Which of 10 crystals of three elements has an effective hole mass of 0.77 mₑ, within 0.05 mₑ? We calculated the effective hole mass for one candidate at a time with PBE in GPAW with local orbitals.

The band gap of each candidate is already known from earlier calculations:

| candidate | structure | band gap (eV) |
|---|---|---|
| Y2TiO5 | Cmcm | 3.11 |
| SiTeO4 | Cmmm | 0.32 |
| Y2ZrO5 | Cmcm | 4.43 |
| Zn2SeS | P-4m2 | 1.49 |
| Be3Cd5Te8 | Cm | 1.07 |
| ZnSiO3 | Ibam | 3.39 |
| MgSn5O6 | Cm | 1.18 |
| Pb4Te3Se | P3m1 | 1.06 |
| SiSnC2 | P3m1 | 1.07 |
| Mg3Cd5Te8 | Cm | 1.11 |

Among earlier results for crystals of three elements, those with a larger band gap mostly have a larger effective hole mass, which guides the choice here. We began with Be3Cd5Te8, which gives 0.25 mₑ. Since the value falls short, we chose Zn2SeS, with a larger band gap of 1.49 eV, and obtained 0.30 mₑ. The value is too low, so the next candidate, ZnSiO3, has a larger band gap (3.39 eV). It yields 1.62 mₑ. The value is too high, so the next candidate, Y2TiO5, has a smaller band gap (3.11 eV). It yields 1.55 mₑ. No crystal was found. On the evidence gathered and the rule steering the search, the band gap ought to lie between 1.49 eV and 3.11 eV, and no untried candidate has a band gap in that range. The best result was Zn2SeS's, at 0.30 mₑ.